Which of the 8 films with (111) faces reaches a surface energy of 0.21 J/m², within 0.04 J/m²? The candidates are calculated in turn with SevenNet-0, using SevenNet. For each candidate, the mean nearest-neighbour distance has already been calculated. These values are collected in the following table.

\begin{tabular}{lrrr}
\hline
candidate & crystal structure & film & mean nearest-neighbour distance (Å) \\
\hline
SrBi3(111) & Cu3Au type & 8.6 Å & 3.41 \\
In8Ag3Au(111) & Pm-3m & 11.4 Å & 2.89 \\
HfRh3(111) & Cu3Au type & 6.8 Å & 2.75 \\
CoCu3(111) & Cu3Au type & 4.1 Å & 2.54 \\
Cu2O(111) & Pn-3m & 5.0 Å & 1.85 \\
MgCd3(111) & Cu3Au type & 10.3 Å & 3.13 \\
FePd3(111) & Cu3Au type & 6.6 Å & 2.67 \\
LaIn3(111) & Cu3Au type & 5.5 Å & 3.23 \\
\hline
\end{tabular}

Since earlier results for films with (111) faces show that a larger mean nearest-neighbour distance mostly comes with a lower surface energy, the candidates are chosen with this in mind.

The first candidate is FePd3(111), and its surface energy comes out as 1.45 J/m². The result exceeds the target. The next candidate therefore has a larger mean nearest-neighbour distance: SrBi3(111) (3.41 Å), which gives 0.23 J/m². Since this is within the tolerance, this crystal is the one that was looked for.